Which of 8 crystals of two elements has an electronic permittivity of 6.4, within 0.1? The electronic permittivity is calculated for one candidate at a time. The calculations use revPBE in the unnamed code.

The band gap of every candidate is known from earlier calculations. Here they are.

| candidate | band gap (eV) |
|---|---|
| CaTe (rock salt) | 1.71 |
| Ta2O5 (Cmmm) | 2.23 |
| HfO2 (Pbca) | 4.04 |
| CaSe (rock salt) | 2.23 |
| MgTe (NiAs type) | 0.93 |
| TiO2 (P4_2/mnm) | 1.87 |
| HfO2 (fluorite) | 3.79 |
| HfO2 (P4_2/nmc) | 4.72 |

Earlier results for crystals of two elements show a trend. Those with a larger band gap mostly have a lower electronic permittivity. This guides the choice.

1. First comes MgTe. Its result is 8.8.
2. This lies above the target. A larger band gap should help. HfO2 (fluorite) is taken next, with a band gap of 3.79 eV. The result is 5.3.
3. The result is below the target. A crystal with a smaller band gap is needed. Ta2O5 has a band gap of 2.23 eV, and it gives 5.3.
4. The value falls short. So the search moves to a smaller band gap. Next is CaTe, with 1.71 eV. It yields 6.4.

This is the crystal we were looking for.